### Choice of pressure to reach a specified density of states near the Fermi level for YNi (Pnma)

The question addressed here is which pressure gives YNi (Pnma) a density of states near the Fermi level of 0.71 states/eV per atom, to within 0.01 states/eV per atom. Runs are carried out with PBEsol in VASP. It should be borne in mind that the workflow permits runs at 0, 2.5, 5 and 10 GPa alone.

Run one is made at 0 GPa and gives 0.76 states/eV per atom.

The first run was made at one end of the range of settings, and its value came out too high. Only settings on one side of it therefore remain, so 2.5 GPa was run next, giving 0.74 states/eV per atom.

On a linear estimate from the two most recent runs, the target lies near 6.2 GPa. A run at 5 GPa, the nearest available setting, gives 0.71 states/eV per atom.

The target is reached to within tolerance, and the search ends.